Using VASP 6.6.1 with PBEsol, we search for the share of Rh replaced by Pt at which the density of Rh (fcc) equals 20.56 g/cm³, allowing 0.40 g/cm³. Runs can be performed at 0, 37.5, 62.5, 75 and 100 %, but not at any intermediate setting.

The first calculation, at 37.5 %, yields 16.25 g/cm³. That is below the target. A second run, at 75 %, gives 19.52 g/cm³ and shows the direction.

The trend is right but the step was too short, so we run at 100 % and get 21.57 g/cm³. We close the search with 100 % as the best setting, at 21.57 g/cm³, though it is outside the tolerance. The target of 20.56 g/cm³ lies between the results for the neighbours 75 % and 100 %, and a straight line between them meets it at about 88 %.